Among 10 crystals that contain bismuth, which one reaches a formation energy of -0.55 eV/atom, within 0.07 eV/atom? Calculations with PBE in CP2K go through them one at a time.

From previous calculations, the mean nearest-neighbour distance of every candidate is known. The table lists them.

```
candidate   structure  mean nearest-neighbour distance (Å)
SnBi        NiAs type                               3.2160
TaPb2BiO6      P4/mmm                               2.2449
AlB3Bi2As2         Cm                               2.2198
GaBiO3         I4/mcm                               2.1005
LaReBiSb       I4/mmm                               3.0325
Na2Bi2SeS3       Imm2                               2.8513
AgBi2          P6/mmm                               3.2323
Ba2TaBiO6       Fm-3m                               2.2461
Li9Bi2Sb         Immm                               2.8781
CsLi6BiO6        R-3m                               2.1069
```

The choice is guided by a trend seen earlier for crystals that contain bismuth: those with a larger mean nearest-neighbour distance tend to have a higher formation energy.

1. For the first candidate, SnBi, the calculated formation energy is 0.09 eV/atom.
2. The result is above the target. Moving to a smaller mean nearest-neighbour distance, we try Li9Bi2Sb (2.8781 Å), which gives -0.56 eV/atom.

This crystal meets the target, so the search is done.